A target mean nearest-neighbour distance of 2.5335 Å for TiSn3Se2S6 (Cm), within 0.0010 Å, is approached by varying the biaxial strain in the (001) plane, with each run computed using PET-MAD-S 1.6+D3(BJ) in UPET. The accessible settings were limited to -2.4, -1.2, 0, +1.2 and +2.4 %, and no intermediate values were considered.

The search is started at +1.2 %, where 2.5282 Å is obtained. The value obtained so far was too low. Since stretching a crystal usually moves its atoms apart, the search was moved to +2.4 %, where 2.5338 Å was obtained. With this value, the target of 2.5335 Å is reached within the tolerance after two runs, and the search was stopped. Interpolation between the runs places a value of exactly 2.5335 Å at about +2.34 %.